Find the biaxial strain in the (100) plane at which ScAlN2 (P-4m2) has a volume per atom of 12.425 Å³, within 0.020 Å³. The runs use PBEsol in VASP 6.6.1. The available settings are limited to -0.75, 0, +0.75 and +1.5 %.

At 0 %, the first run gives 12.305 Å³. Because stretching a crystal usually gives it more volume, a result that is too low calls for +1.5 % next. It gives 12.553 Å³. By a straight line through the last two runs, the target lies at about +0.73 %. Running +0.75 %, the closest available, yields 12.427 Å³. This matches 12.425 Å³ within the tolerance, which ends the search.

The complete sequence of runs is given in the table that follows.

```
strain (%)  volume per atom (Å³)
0                         12.305
1.5                       12.553
0.75                      12.427
```